We ask at which pressure the lattice parameter b of Al4SbAsP2 (Pmm2) reaches 7.847 Å, within 0.010 Å. revTPSS calculations in VASP 6.6.1 answer this. Calculations are available only at 0, 2, 4 and 8 GPa.

The search begins at 0 GPa, with a result of 8.073 Å.

The value so far is too high. Since pressure usually shortens the lattice parameters, the next run uses 4 GPa. It gives 7.945 Å.

A straight line through the last two runs reaches the target at about 7.1 GPa. The nearest available setting is 8 GPa. It gives 7.841 Å.

It matches the target of 7.847 Å within the tolerance. No further runs are needed.